A search over biaxial strain in the (0001) plane for the wanted density of SnTe (rock salt)

The goal is a density of 6.526 g/cm³ for SnTe (rock salt), within 0.007 g/cm³. We look for the biaxial strain in the (0001) plane that gives it. The runs use PBEsol in GPAW 26.7.0. The catch is that runs exist for 0, +0.75, +1.5 and +2.25 % and for nothing in between.

First try: 0 %. That gives 6.622 g/cm³. Right now we are too high. From physics, stretching a crystal usually lowers its density. So the next run should use +1.5 %. That run gives 6.528 g/cm³. That is close enough to the target. The search took two runs.